# Finding the biaxial strain in its plane that gives TiS2 (single layer) a wanted mean nearest-neighbour distance

The question here is which biaxial strain in its plane gives TiS2 (single layer) a mean nearest-neighbour distance of 2.431 Å, within 0.001 Å. We calculate the mean nearest-neighbour distance with PBEsol, using SIESTA. The calculations are possible at 0, +1, +2 and +3 % and at no other setting.

We begin with a run at 0 %, which gives 2.409 Å. The current value is too low, and stretching a crystal usually moves its atoms apart. The next setting is therefore +1 %. It returns 2.417 Å. A straight line through the last two runs reaches the target at about +2.8 %. The nearest available setting is +3 %, which gives 2.431 Å. The result falls within the tolerance, so no further run is needed.